Which of 8 films with (11-20) faces has an ionisation energy of 4.108 eV, within 0.060 eV, is examined here with PBEsol+D3(BJ) in VASP 6.6.1, the ionisation energy being calculated for one candidate at a time. The calculations were carried out on structures that had already been relaxed with r2SCAN. Values of the band gap are available from earlier calculations for all candidates and are collected in the table below.

| candidate | crystal structure | film | band gap (eV) |
|---|---|---|---|
| CaCd2P2(11-20) | P-3m1 | 8.6 Å | 0.695 |
| Al2GaAs3(11-20) | P3m1 | 4.0 Å | 1.809 |
| AlBN2(11-20) | R3m | 5.7 Å | 2.687 |
| ZnSe(11-20) | wurtzite | 6.1 Å | 2.272 |
| CaBe2As2(11-20) | P-3m1 | 7.7 Å | 1.335 |
| Zn2BeSe2S(11-20) | P3m1 | 7.6 Å | 2.461 |
| Si2Ge2SnC(11-20) | P3m1 | 3.8 Å | 0.630 |
| CaSb2O6(11-20) | P-31m | 10.6 Å | 1.920 |

For films with (11-20) faces, it is known from earlier results that the ionisation energy is mostly higher where the band gap is larger. This relation served as a guide in the search.

The first crystal examined is Zn2BeSe2S(11-20), and its ionisation energy is 5.881 eV. To lower the result, a crystal with a smaller band gap is selected: CaBe2As2(11-20) (1.335 eV). Its calculation yields 4.115 eV. This crystal is therefore the one that was sought, and the search was concluded after two runs.